In this exercise, the minimum direct gap of 8 crystals that contain hydrogen is calculated one at a time with rSCAN in GPAW until one comes within 0.080 eV of 3.265 eV. Known from earlier calculations, the mean nearest-neighbour distance of each candidate is given in the following table.

| candidate | mean nearest-neighbour distance (Å) |
|---|---|
| RbH (rock salt) | 2.9899 |
| CsH (rock salt) | 3.1815 |
| LaAlH6 (R-3m) | 1.8070 |
| KH (rock salt) | 2.8030 |
| NaH (rock salt) | 2.3972 |
| LiH (rock salt) | 2.0019 |
| SrH2 (fluorite) | 2.5262 |
| MgH4Cl2O2 (C2/m) | 1.3669 |

The choice is guided by earlier results for crystals that contain hydrogen, where a smaller minimum direct gap is mostly found together with a larger mean nearest-neighbour distance. We start with NaH. Its minimum direct gap comes out as 5.181 eV. Since the result is too high, we pick a crystal with a larger mean nearest-neighbour distance, namely CsH (3.1815 Å), and get 2.598 eV. From a linear estimate based on the last two results, the target lies near a mean nearest-neighbour distance of 2.9790 Å. We take RbH (2.9899 Å) and get 3.245 eV. That is within the tolerance, so this crystal is the answer, found after three runs.